Biaxial strain in the (0001) plane as a control on the band gap of KNbSe2 (P6_3/mmc)

Our target is a band gap of 1.00 eV for KNbSe2 (P6_3/mmc), within 0.01 eV. We vary the biaxial strain in the (0001) plane and calculate each setting with G0W0@PBE in VASP. All structures here are relaxed beforehand with PBE. Runs are available at -3, -2, -1 and 0 % and at no other setting, so the answer must be one of these.

A first calculation at 0 % gives 0.97 eV.

Our first choice is the setting at one end of the range, and the result is too low. Only one side is left to search. We continue with -2 %, which gives 1.03 eV.

We fit a straight line to the last two runs and read off about -1.0 %. The run at -1 %, nearest to that, gives 1.00 eV.

This is within the tolerance, so the search stops here.